At which share of Zn replaced by Mg does Zn4TeSe3 (Cm) reach a volume per atom of 26.66 Å³, within 0.20 Å³? We answer that by running PET-OMat-S+D3(BJ) calculations in UPET 0.3.1. The runs are limited to 0, 37.5, 62.5, 75 and 100 %, with nothing in between.

Starting at 37.5 %, we get 25.31 Å³. That's too low, and from one run we can't tell which way to go, so we try 75 %. It gives 26.63 Å³. That's within the tolerance of the target, so we can stop here.